The task: find, among 11 crystals that contain sulfur, a crystal whose effective electron mass is 0.253 mₑ within 0.020 mₑ. We run PBE in ABINIT, one candidate at a time. The atoms sit where a prior PBEsol relaxation put them.

Earlier calculations give the band gap of each candidate. The table below lists them.

```
candidate             band gap (eV)
AlGaHgS4 (I-4)                 1.88
Al2PbS4 (Cccm)                 2.68
Tl4Au6S5 (P31m)                0.80
KAg2PS4 (I-42m)                1.27
Ga2HgS4 (I-4)                  1.70
ZnCd5S6 (R3)                   1.30
Zn3Be3Te2Se3S (P31m)           2.01
Zn2SeS (P3m1)                  1.52
ZnCd5Se4S2 (P3m1)              0.69
Cs4SnS4 (P-43m)                2.41
Al2HgS4 (I-4)                  2.25
```

For crystals that contain sulfur, earlier results point to a pattern: when the band gap is larger, the effective electron mass is mostly larger as well. We choose candidates with that in mind.

The first calculation, for Zn3Be3Te2Se3S, gives an effective electron mass of 0.457 mₑ.

Above the target, so a smaller band gap is next: KAg2PS4 with 1.27 eV. Result: 0.239 mₑ.

That is close enough to 0.253 mₑ. This crystal is the answer, and the search took two runs.